# Finding a crystal with a set volume per atom among crystals of three elements

Which of 16 crystals of three elements has a volume per atom of 12.5 Å³, within 0.5 Å³? The volume per atom is calculated with PBE+U in VASP 6.6.1, one candidate at a time. Candidates with their known mean atomic mass:

```
candidate	structure	mean atomic mass (u)
Mn5In3O14	P31m	38.3
EuFe4Si2	P4_2/mnm	61.6
CrTlF5	Pmn2_1	50.2
GdOs4Sn6	I-42m	148.2
Cs3Ni2F7	I4/mmm	54.1
Gd2Ir5B4	Pbam	119.9
WMoO6	Amm2	47.0
Sr3Ni10O17	C2/m	37.4
SrCr3O6	C2/m	34.0
GdMg2Cu9	P6_3/mmc	64.8
Gd3PtGe2	Pnma	135.3
Eu2Al5Ni3	Ibam	61.5
MnAlF5	Cmcm	25.3
Na7Cr5O12	C2/m	25.5
EuZnBr4	I4_1/a	89.5
Eu3Zn7Ir4	Immm	120.2
```

Earlier results for crystals of three elements show that those with a higher mean atomic mass mostly have a larger volume per atom. Used this to choose the next candidate. The first crystal calculated is GdOs4Sn6, giving 21.9 Å³. That is above the target. Moved to a lower mean atomic mass with EuZnBr4, at 89.5 u. Result: 31.0 Å³. Against the rule of thumb, EuZnBr4 ends up further from the target. Evidently the mean atomic mass alone does not decide it. Continuing the search. Since the last result is too high, tried MnAlF5 (a lower mean atomic mass, 25.3 u) and got 12.6 Å³. This crystal meets the target of 12.5 Å³. Search ended after three runs.